We seek the strain along [0001] under uniaxial stress at which Ru3Mo (P3m1) has a density of 11.559 g/cm³ (tolerance 0.010 g/cm³). The density is calculated with PBE, using VASP. Only 0, +1, +2 and +3 % may be used as settings for the runs.

We start at +3 % and obtain 11.402 g/cm³. The current result is too low. Given that stretching a crystal usually lowers its density, +2 % is the sensible next choice, and it yields 11.468 g/cm³. A straight line through the last two runs reaches the target at about +0.6 %. The nearest available setting is +1 %, which gives 11.534 g/cm³. The step was in the correct direction yet fell short, so we move further, to 0 %, and obtain 11.596 g/cm³. The search ends without a match. Settings 0 % and +1 % sit next to each other and bracket 11.559 g/cm³, but both miss the tolerance. Of the two, +1 % comes closest with 11.534 g/cm³. Interpolating linearly gives an estimate of about +0.6 % for the target.